Which of 9 crystals that contain vanadium has a mean nearest-neighbour distance of 2.004 Å, within 0.020 Å? The mean nearest-neighbour distance is calculated for one candidate at a time. The calculations use PBE in VASP.

The mean atomic mass is already available for all candidates. The table gives it.

```
candidate,structure,mean atomic mass (u)
TaNb2VSe8,Cmmm,87.46
VZn2InAs4,I-4,74.53
V2GaP,P6_3/mmc,50.65
VAu4,I4/m,167.76
V4Mn3PbO12,Im-3,38.39
Na2VF6,P-3m1,23.43
VNiPt2Si2,Pmc2_1,92.66
Ta4VC5,R-3m,83.48
VPb2SbO6,Amm2,68.31
```

The choice is guided by earlier results. In crystals that contain vanadium, the mean atomic mass and the mean nearest-neighbour distance mostly rise together. A higher mean atomic mass points to a larger mean nearest-neighbour distance. First comes V2GaP. Its result is 2.385 Å. Too high. The next candidate needs a lower mean atomic mass. That is Na2VF6, at 23.43 u. Its result is 1.995 Å. The search ends here. This crystal is the one sought.